### Selecting among films with (0001) faces by surface energy

The question to be answered is which of 12 films with (0001) faces has a surface energy of 0.79 J/m², within 0.08 J/m². The surface energy is calculated for one candidate at a time with r2SCAN in VASP 6.6.1.

The table below lists the mean nearest-neighbour distance of the candidates, taken from earlier calculations.

```
candidate     crystal structure    film  mean nearest-neighbour distance (Å)
In3Ag2(0001)              P-3m1  17.5 Å                                 2.85
HfTi3(0001)            P6_3/mmc   4.7 Å                                 2.68
ScSn3(0001)            P6_3/mmc   8.4 Å                                 3.06
Ge3N4(0001)              P6_3/m   7.7 Å                                 1.79
WSi2(0001)               P6_222   4.4 Å                                 2.53
Si3N4(0001)              P6_3/m   7.3 Å                                 1.67
Ti3Sn(0001)            P6_3/mmc   4.7 Å                                 2.77
SnO2(0001)               P3_221   6.3 Å                                 1.97
In(0001)                    hcp  10.5 Å                                 3.24
LaOF(0001)                 R-3m   6.7 Å                                 2.42
Al(0001)               P6_3/mmc   4.7 Å                                 2.81
La(0001)                    hcp   8.9 Å                                 3.71
```

Among films with (0001) faces, a larger mean nearest-neighbour distance has mostly been found to go with a lower surface energy. The choice of candidates is guided accordingly.

Si3N4(0001) is calculated first. The result is 3.05 J/m².

This is too high, so a crystal with a larger mean nearest-neighbour distance is taken next: In(0001), whose mean nearest-neighbour distance is 3.24 Å. It gives 0.33 J/m².

A straight line through the last two results puts the target at a mean nearest-neighbour distance of about 2.97 Å. Of the remaining candidates, ScSn3(0001) comes nearest (3.06 Å), and it gives 0.37 J/m².

A value below the target calls for a crystal with a smaller mean nearest-neighbour distance. The choice falls on Ti3Sn(0001) (2.77 Å), which yields 1.65 J/m².

Drawing a straight line through the two most recent results places the target near a mean nearest-neighbour distance of 2.96 Å. The candidate closest to this is In3Ag2(0001) (2.85 Å), which yields 0.42 J/m².

As the result is too low, Al(0001) is taken next, its mean nearest-neighbour distance of 2.81 Å being smaller. The calculation gives 0.84 J/m².

This crystal is therefore the one sought, and the search is ended.